This section asks what pressure brings the mean nearest-neighbour distance of Al4GeC2 (R3m) to 2.087 Å. A tolerance of 0.004 Å applies, and the calculations use LDA in VASP 6.6.1. The accessible settings are limited to 0, 4, 8, 12 and 16 GPa.

The initial run is made at 0 GPa and gives 2.106 Å.

So far the value is too high. The relevant fact is that pressure usually brings the atoms closer together. Accordingly, 4 GPa is tried next. Its result is 2.085 Å. This meets the target of 2.087 Å within the tolerance. Two runs were needed in total.